The question was which of 11 crystals with the antifluorite structure had a maximum zone-centre phonon frequency without LO shift of 704.34 cm⁻¹, within 10.00 cm⁻¹. The maximum zone-centre phonon frequency without LO shift was calculated with PBEsol in GPAW, one candidate at a time. The volume per atom of each candidate was known from earlier calculations and is listed in the following table.

| candidate | volume per atom (Å³) |
|---|---|
| Cd2Pb | 27.9 |
| Zn2C | 11.2 |
| K2Te | 43.8 |
| Mg2Pt | 20.0 |
| Li2S | 15.4 |
| In2Pt | 21.4 |
| Al2Mo | 18.2 |
| Li2Sn | 22.8 |
| K2S | 32.6 |
| Zn2Sn | 20.9 |
| Be2C | 6.8 |

The selection was guided by earlier results for crystals with the antifluorite structure, in which the maximum zone-centre phonon frequency without LO shift was mostly lower where the volume per atom was larger.

1. The first crystal calculated was Li2Sn. Its maximum zone-centre phonon frequency without LO shift came out at 285.83 cm⁻¹.
2. This was too low, so a crystal with a smaller volume per atom was taken next: Zn2C, whose volume per atom was 11.2 Å³. It gave 271.58 cm⁻¹.
3. With Zn2C, the search moved away from the target, contrary to the rule of thumb. The volume per atom clearly did not account for everything, and the search continued. Since the result was too low, the search moved to Be2C, a crystal with a smaller volume per atom of 6.8 Å³. Its value was 704.59 cm⁻¹.

This result met the target of 704.34 cm⁻¹ within the tolerance, so the crystal sought had been identified after three runs.